Which of the crystals of space group C2/m has the wanted formation energy

Problem: which of 15 crystals of space group C2/m has a formation energy of -2.3160 eV/atom, within 0.0900 eV/atom? The formation energy is calculated with PBEsol in VASP 6.6.1, one candidate at a time.

For each candidate, earlier calculations provide the mean nearest-neighbour distance:

```
candidate,mean nearest-neighbour distance (Å)
Al4CuSnO8,1.880
Pt2WSnS8,2.407
Co7Rh,2.446
Zr2HfN3,2.245
Pt6SiGe3,2.548
YGaInN3,2.184
Y2InCu3O6,1.919
VO2,1.805
Mg2Bi2O7,2.024
Ba2LaAg5S6,2.607
La2YAg3O6,2.102
LiCuAgS2,2.418
SnBiSbTe4,3.036
Hf3Nb2N5,2.199
AlCo2AgO4,1.919
```

Guide for the choice: in earlier results for crystals of space group C2/m, the formation energy is mostly higher where the mean nearest-neighbour distance is larger. Starting with Y2InCu3O6, the result is -2.0053 eV/atom. That is too high, so a crystal with a smaller mean nearest-neighbour distance comes next: VO2, with a mean nearest-neighbour distance of 1.805 Å. It gives -2.4707 eV/atom. Drawing a straight line through the last two results gives a mean nearest-neighbour distance of about 1.843 Å for the target. Next, then, is Al4CuSnO8 (1.880 Å), with -2.2615 eV/atom. Here the crystal meets the target of -2.3160 eV/atom, and no further candidates need checking.